### Finding the strain along [010] under uniaxial stress that gives BaSrTi2O6 (Cm) the mean nearest-neighbour distance we want

At which strain along [010] under uniaxial stress does BaSrTi2O6 (Cm) reach a mean nearest-neighbour distance of 2.0648 Å, within 0.0006 Å? I worked this out with SevenNet-0+D3(BJ) calculations in SevenNet. The setup allows runs at -1.5, -1, -0.5 and 0 %, but not at any other setting.

I started at -0.5 %, which gave 2.0727 Å. With the current value too high, and given that stretching a crystal usually moves its atoms apart, the sensible next step was -1.5 %. It produced 2.0644 Å. With that, the target of 2.0648 Å is met within the tolerance, and the search is done.